I now ask what pressure brings the density of Y (hcp) to 4.988 g/cm³, allowing a tolerance of 0.020 g/cm³. To find out, I carried out a series of MACE-MPA-0 calculations in MACE. Calculations are available only at the following settings: 0, 1.5, 3 and 4.5 GPa.

A first calculation at 0 GPa yields 4.551 g/cm³. The search has so far produced a value that is too low. As pressure raises the density, the setting to try next is 1.5 GPa. Its result is 4.703 g/cm³. A linear estimate from the last two results places the target near 4.3 GPa. I therefore ran at 4.5 GPa, the closest setting available, which gives 4.983 g/cm³. This meets the target of 4.988 g/cm³ within the tolerance, which concludes the search.